**Matching a given effective hole mass among crystals that contain selenium**

The aim is to find which of 10 crystals that contain selenium has an effective hole mass of 0.197 mₑ, within 0.040 mₑ. The effective hole mass is calculated for one candidate at a time with TASK in VASP 6.6.1. The crystal structures were relaxed beforehand with r2SCAN, a different method from the one used for these values.

The candidates and their band gaps, taken from earlier calculations, are as follows.

```
candidate           band gap (eV)
MnInAsSe (R3m)              1.098
Al2Se2S (Imm2)              3.681
BeCd2Se3 (Cc)               2.689
Cu2B2SeS3 (C2)              2.169
Mg3Zn3Se2S4 (P3m1)          3.413
MgPb2Se2S (P3m1)            1.316
Ga2Se2S (Imm2)              2.638
Zn2TeSe (I-42d)             2.615
TlCu2BSe4 (I-4)             0.375
Sn2Se3S (C2)                2.498
```

For crystals that contain selenium, a larger band gap has in earlier results usually been accompanied by a larger effective hole mass. The next candidate was selected accordingly.

Zn2TeSe is calculated first and gives 0.377 mₑ.

The value exceeds the target. The next candidate therefore has a smaller band gap: Cu2B2SeS3, at 2.169 eV, which gives 0.533 mₑ.

Contrary to the rule of thumb, Cu2B2SeS3 gives a value further from the target. The band gap is therefore not the sole factor, and the search goes on. To lower the result, a candidate with a smaller band gap is selected: MgPb2Se2S (1.316 eV), giving 0.252 mₑ.

From the last two results, a linear estimate gives a band gap of roughly 1.149 eV. The nearest remaining candidate, MnInAsSe, has 1.098 eV and gives 0.183 mₑ.

Its value lies within the tolerance, and it is thus the crystal sought.